This section identifies a crystal among 9 crystals of three elements whose transverse speed of sound equals 1.5 km/s within 0.1 km/s. Each candidate is calculated in turn with PET-OMAD-S in UPET 0.3.1. Earlier calculations give the following values of volume per atom for the candidates.

| candidate | structure | volume per atom (Å³) |
|---|---|---|
| Na2PtS2 | Immm | 19.690 |
| Sc5AlN6 | Cm | 12.608 |
| Ta6Si2B | P-62m | 15.132 |
| Ru2SiGe | P2_1 | 13.462 |
| KTaO3 | cubic perovskite | 12.658 |
| Ti3Mo3Si5 | Cm | 14.852 |
| Zr2HfN3 | Cm | 11.600 |
| LaCdGe | P6_3mc | 25.061 |
| CoRuSi2 | P4/mmm | 11.378 |

The choice of candidates follows a trend seen in earlier results for crystals of three elements. In these, a larger volume per atom usually comes with a lower transverse speed of sound. For Ru2SiGe, the first candidate, the calculation gives 3.0 km/s. Since the result is too high, the next candidate has a larger volume per atom. Na2PtS2 (19.690 Å³) gives 1.5 km/s. This crystal fulfils the criterion, which concludes the search.